This search aimed to find the share of Te replaced by Se that brings the lattice parameter c of AgInTe2 (P-4m2) to 6.2318 Å, within 0.0200 Å. All runs used PBEsol in the unnamed plane-wave code. Only the settings 0, 25, 50, 75 and 100 % were available for the runs.

At 25 %, the first calculation gave 6.3767 Å. The value was above the target. Since the direction was not yet known, we tried 50 % next and got 6.2933 Å.

Following a straight line through the last two points, the target should be reached near 68 %. We used 75 %, the nearest available setting, and obtained 6.2313 Å. The value was within the tolerance, so we stopped after three runs.

The following table lists the runs in the order in which they were done.

| share replaced (%) | c (Å) |
|---|---|
| 25 | 6.3767 |
| 50 | 6.2933 |
| 75 | 6.2313 |